The aim is to find, among 14 films that contain arsenic, one with an electron affinity of 4.050 eV (tolerance 0.040 eV). Each candidate is calculated in turn with PBE in Quantum ESPRESSO 7.5.

From earlier calculations, the candidates have the following band gaps:

```
candidate             crystal structure    film  band gap (eV)
Ga3Sb2As(11-20)                    P3m1   6.4 Å          0.233
Cd2AsCl(11-20)                     P3m1   4.5 Å          1.747
K4BeAsP(11-20)                      R3m  14.2 Å          0.420
In3AsP2(11-20)                     P3m1   4.3 Å          1.720
Ga2In3Sb4As(11-20)                  R3m   6.8 Å          0.331
Ga5SbAs4(11-20)                     R3m   6.2 Å          0.319
GaInAsP(010)                     Pmc2_1  21.5 Å          0.566
In5Sb4As(100)                     I-4m2   7.0 Å          0.322
MgSnAs2(11-20)                      R3m   8.6 Å          0.564
Al3Ga3Sb3As2P(10-10)               P31m  12.5 Å          0.649
Ga2In3As2P3(100)                   Imm2   8.3 Å          1.040
GaInAsN(11-20)                      R3m   5.6 Å          0.166
Al2In3As4P(010)                      Cm   8.4 Å          1.256
Al3In3Sb2AsP3(10-10)               P31m  12.6 Å          0.672
```

The choice is guided by earlier results for films that contain arsenic: where the band gap is larger, the electron affinity is mostly smaller. We start with Al2In3As4P(010), which gives 3.912 eV. Since the value is too low, we pick Ga2In3As2P3(100) with its smaller band gap (1.040 eV) and obtain 3.979 eV. By a straight line through the last two results, the target lies at a band gap of about 0.811 eV. The closest remaining crystal, Al3In3Sb2AsP3(10-10) (0.672 eV), gives 3.973 eV. With Al3In3Sb2AsP3(10-10), the value went the wrong way, which shows that the band gap is not the only factor. We go on. Since the value is too low, we pick GaInAsP(010) with its smaller band gap (0.566 eV) and obtain 4.242 eV. The last two results, joined by a straight line, suggest a band gap of roughly 0.642 eV. The remaining candidate nearest to it, Al3Ga3Sb3As2P(10-10) at 0.649 eV, yields 4.057 eV. The result is within tolerance, so this is the crystal sought, and the search ends after five runs.